## A target net spin moment per atom: choosing among crystals that contain chromium

Here the search runs over crystals, not settings: 14 crystals that contain chromium, each calculated in turn with PBEsol in Quantum ESPRESSO, until one has a net spin moment per atom of 0.47 μB within 0.04 μB.

The table below lists the density of states near the Fermi level of every candidate, taken from earlier calculations.

| candidate | structure | DOS within 0.2 eV of the Fermi level (states/eV per atom) |
|---|---|---|
| HfTi2CrN4 | Cmmm | 0.40 |
| MnCrO4 | Cmmm | 0.35 |
| LaCrSi | P4/nmm | 0.80 |
| NbCrS4 | Cmmm | 0.50 |
| CrSe | wurtzite | 0.65 |
| ZrCrN2 | P4/mmm | 0.35 |
| ZrTi3CrN5 | I4mm | 0.37 |
| Li2CrSe2 | P-4m2 | 0.41 |
| SrCaCr2O5 | Pmmm | 0.65 |
| HfTiCrN3 | I4mm | 0.36 |
| Cr3GaP | Pm-3m | 0.85 |
| CrNiSb | P-62m | 0.45 |
| MnCr4FeB4 | P4/m | 0.77 |
| NbCrN2 | R-3m | 0.51 |

In earlier results for crystals that contain chromium, the net spin moment per atom mostly rises with the density of states near the Fermi level, so a higher density of states near the Fermi level points to a larger net spin moment per atom. This guides our choice.

First comes HfTiCrN3: 0.35 μB. The result is below the target, so we move to a higher density of states near the Fermi level. The crystal HfTi2CrN4, at 0.40 states/eV per atom, gives 0.12 μB. The result for HfTi2CrN4 moved away from the target, against the rule of thumb, so density of states near the Fermi level is not all that counts. We continue the search. Since the value is too low, the next candidate has a higher density of states near the Fermi level: NbCrN2 with 0.51 states/eV per atom, giving 0.47 μB. That matches 0.47 μB closely enough, and we have found our crystal.